The aim is to find the pressure at which the entropy at 298 K of Cr (bcc) reaches 21.21 J/(K·mol of atoms), within 0.04 J/(K·mol of atoms). Calculations with PBEsol in Quantum ESPRESSO are used. Results can be obtained for 0, 2, 4, 6 and 8 GPa, but not for intermediate or other settings.

A first run at 0 GPa gives 22.04 J/(K·mol of atoms). With the value of the first run too high at the extreme setting, the search can proceed in one direction only. It continues with 2 GPa, giving 21.81 J/(K·mol of atoms). By linear estimate from the last two runs, the target lies at about 7.2 GPa. The run at 8 GPa, the nearest setting available, gives 21.12 J/(K·mol of atoms). Between 2 GPa and 8 GPa the target is crossed, so 6 GPa comes next and yields 21.34 J/(K·mol of atoms). The target of 21.21 J/(K·mol of atoms) lies between the results for 6 GPa and 8 GPa, which are neighbouring settings, yet neither result is within tolerance. The search ends without a match. The nearest result, 21.12 J/(K·mol of atoms), comes from 8 GPa. Linear interpolation places the target at about 7.2 GPa.